Which strain along [0001] under uniaxial stress gives K2CO3 (P6_3/mmc) a transverse strain of -0.621 %, within 0.060 %? This is determined with PBE in SIESTA. Runs are possible only at the following settings: -3, -1.5, +1.5 and +3 %.

A first run at -1.5 % yields 0.327 %.

The current value is too high. It is known that a crystal that is stretched in one direction usually shrinks across it. The next setting is therefore +3 %, giving -0.609 %.

The result is within the tolerance, and the search stops.